Among 12 crystals of space group P6/mmm that contain boron, one with an elastic constant C44 of 207.6 GPa is sought. The tolerance is 8.0 GPa. Calculations run one by one with VASP and PBEsol.

The formation energy of every candidate is known from earlier calculations. It is listed below.

\begin{tabular}{lr}
\hline
candidate & formation energy (eV/atom) \\
\hline
Hf3NbB8 & -1.0202 \\
Hf3TaB8 & -1.0070 \\
CrB2 & -0.3745 \\
MgTi3B8 & -0.8393 \\
Hf3TiB8 & -1.0857 \\
Hf3AlB8 & -0.7842 \\
AlB2 & -0.0730 \\
HfB2 & -1.0948 \\
Y3ScB8 & -0.6749 \\
HfAl3B8 & -0.2462 \\
HfTi3B8 & -1.0973 \\
MgSc3B8 & -0.6947 \\
\hline
\end{tabular}

The choice of candidate follows a rule for crystals of space group P6/mmm that contain boron. In earlier results, a higher formation energy mostly came with a lower elastic constant C44. First, Hf3TaB8 is calculated. It gives 271.4 GPa. This is above the target. The next candidate should have a higher formation energy. The choice is MgSc3B8 (-0.6947 eV/atom), which gives 156.8 GPa. If the last two results are joined by a straight line, the target corresponds to a formation energy of roughly -0.8331 eV/atom. Among those not yet calculated, MgTi3B8 (-0.8393 eV/atom) is nearest, and the result is 219.2 GPa. The linear estimate from the last two results is a formation energy of roughly -0.8124 eV/atom. Hf3AlB8, with -0.7842 eV/atom, is the closest of those left, and its result is 211.4 GPa. With this result the search is complete after four runs. This crystal is the answer.